At which biaxial strain in the (010) plane does the volume per atom of Ga2O3 (C2/m) come to 10.80 Å³, within a tolerance of 0.02 Å³? To answer this, a series of PBEsol calculations was run in VASP. Calculations are available only at -1.5, -0.75, 0, +0.75 and +1.5 %, so the answer can be given only in terms of these settings.

The search begins at 0 %, where the calculation yields 10.58 Å³. It is established that stretching a crystal usually gives it more volume. As the value found up to this point is too low, the search continued at +1.5 %, where the calculation gave 10.81 Å³. This lies within the tolerance of the target, and the search therefore ends here.